The target is an effective hole mass of 2.59 mₑ, within 0.04 mₑ, among 15 crystals that contain aluminium. Each candidate is calculated in turn with PBE, using VASP 6.6.1.

Earlier calculations give the band gap of each candidate, as listed below.

| candidate | structure | band gap (eV) |
|---|---|---|
| Al2GaAs2P | Imm2 | 1.481 |
| Al2GaBN4 | Ama2 | 2.994 |
| YScAl2Ga2N6 | Pmm2 | 1.488 |
| Nb3Al3N8 | R-3m | 0.864 |
| ScAl6InN8 | R-3m | 1.360 |
| LiAlTe2 | I-42d | 2.448 |
| Al4As3P | Cc | 1.470 |
| Lu2AlGaO6 | C2/m | 3.396 |
| Zn2Al2O5 | P6_3/mmc | 1.994 |
| Y2ScAlN4 | I4/mmm | 0.464 |
| Al4InSb5 | R3m | 0.637 |
| Al3SbAs2 | I-4m2 | 1.072 |
| ScAlB2N4 | P3m1 | 1.949 |
| Al8In2As5P5 | Cm | 1.182 |
| Sc2Al3BiO9 | Cmmm | 1.856 |

Within crystals that contain aluminium, earlier results link a larger band gap to a larger effective hole mass in most cases, which guides the choice of candidates.

Al4As3P comes first. Its effective hole mass is 0.25 mₑ.

With the result too low, Lu2AlGaO6 is chosen for its larger band gap of 3.396 eV. It returns 2.60 mₑ.

Here the crystal that was looked for is found, and no further candidates are needed.